Choosing the biaxial strain in the (0001) plane for Si5Ge3 (P3m1) to reach a set mean nearest-neighbour distance

Which biaxial strain in the (0001) plane gives Si5Ge3 (P3m1) a mean nearest-neighbour distance of 2.371 Å, within 0.001 Å? To find out, we ran PET-MAD-S 1.6 calculations in UPET at several settings. Only the settings -1.5, -1, -0.5 and 0 % were available for the runs.

The initial setting is 0 %, and it gives 2.375 Å. Because stretching a crystal usually moves its atoms apart, a result that is too high tells us which side of the range to try next. We therefore choose -1 % and obtain 2.365 Å. Drawing a straight line through the two most recent points gives roughly -0.40 % for the target. The closest setting we can use is -0.5 %, and it yields 2.371 Å. The result is close enough to the target of 2.371 Å, and the search stops after three runs.